Finding a target density for Si4GeC5 (Cm) by varying the biaxial strain in the (100) plane

We want to find the biaxial strain in the (100) plane at which Si4GeC5 (Cm) has a density of 3.477 g/cm³, allowing 0.007 g/cm³ either way. Each run is a calculation with GFN1-xTB in tblite. Runs are available at 0, +1.5, +3 and +4.5 % and at no other settings.

Starting at 0 %, the calculation returns 3.530 g/cm³.
It helps to recall that stretching a crystal usually lowers its density. With the value too high, this points us toward +3 %, which gives 3.443 g/cm³.
The straight line through our last two points crosses the target near +1.8 %. Running at +1.5 %, the closest setting, gives 3.473 g/cm³.
That result is close enough to 3.477 g/cm³, and we can stop.